# A search over the biaxial strain in the (0001) plane for a chosen band gap of La4Y2O9 (R3)

This search aims to find the biaxial strain in the (0001) plane at which La4Y2O9 (R3) attains a band gap of 3.942 eV, to within 0.006 eV, using PBEsol calculations in the unnamed code. Runs were possible at -1, -0.5, 0, +0.5 and +1 % and at no other settings, which limits the question to these points.

Starting at 0 %, the calculation returns 3.930 eV. Since the value is too low and one point gives no direction, we try +0.5 % next, which yields 3.902 eV.

Reversing direction after the last step moved away from the target, a run at −0.5 % gives 3.960 eV. Although the results for the adjacent settings −0.5 % and 0 % enclose the target of 3.942 eV, both lie outside the tolerance, so the search found no suitable setting. The closest is 0 %, with 3.930 eV, and a straight-line estimate puts the crossing at about −0.20 %.